For AlP (wurtzite), we looked for the thickness of a film with (10-10) faces at which the minimum direct gap was 1.861 eV, give or take 0.003 eV. We ran PBEsol in PySCF at one setting after another. We could only run calculations at 6.7, 10, 13.4 and 16.7 Å, so we limited the search to these settings.

We began with a run at 6.7 Å, which gave 2.097 eV. We had started at one end of the range, and the result there was already too high. Because no setting lay further out on that side, the search could only continue in the other direction. The next run used 13.4 Å and returned 1.860 eV. This met the target of 1.861 eV within the tolerance, so we stopped.